A target in-plane stress of -10.21 GPa for SiO2 (rutile), within 2.00 GPa, is approached by varying the biaxial strain in the (100) plane, with each run computed using BKS in LAMMPS 22 Jul 2025. The search was confined to the discrete settings -2, -1, +1 and +2 %.

A value of 8.41 GPa results from the initial calculation at +1 %.

The value obtained so far was too high. Since more stretching needs more tensile stress, the search was moved to -1 %, where -8.87 GPa was obtained.

With this value, the target of -10.21 GPa is reached within the tolerance after two runs, and the search was stopped.